Crystals of space group C2/m that contain palladium and their densities of states near the Fermi level: finding the one we needed

The question was which of 13 crystals of space group C2/m that contain palladium had a density of states near the Fermi level of 1.56 states/eV per atom, within 0.05 states/eV per atom. We calculated the density of states near the Fermi level one candidate at a time, with PBEsol in VASP 6.6.1.

The table below gave the volume per atom for every candidate, taken from earlier calculations.

| candidate | volume per atom (Å³) |
|---|---|
| SrLaPd4As4 | 19.2 |
| Ni2PdPt | 12.8 |
| PdPtTe4 | 24.1 |
| Ni4Pd | 11.3 |
| In2Pd3Bi2 | 21.5 |
| CoPd5 | 14.0 |
| Co2PdPt | 12.9 |
| NaLiPd6 | 14.6 |
| CaLaPd4As4 | 18.8 |
| Ni2PdSb4 | 19.3 |
| SrCaPd4As4 | 19.0 |
| Au3Pd2Ir | 15.6 |
| BaLaPd4As4 | 19.7 |

The choice was guided by earlier results for crystals of space group C2/m that contain palladium, where those with a larger volume per atom mostly had a lower density of states near the Fermi level.

We started with BaLaPd4As4, which gave 0.39 states/eV per atom.

To bring the value up, the next pick had a smaller volume per atom. It was Ni4Pd, whose volume per atom was 11.3 Å³, and the result was 1.66 states/eV per atom.

We drew a straight line through the last two points, which hit the target at a volume per atom of about 12.0 Å³. The closest remaining candidate was Ni2PdPt (12.8 Å³), and it came out at 1.50 states/eV per atom.

The search came up empty. What we had computed, together with the rule behind the search, put the wanted volume per atom between 11.3 Å³ and 12.8 Å³. When we went through the candidates not yet tried, none of them had a volume per atom in that interval. Our closest result was 1.50 states/eV per atom, for Ni2PdPt.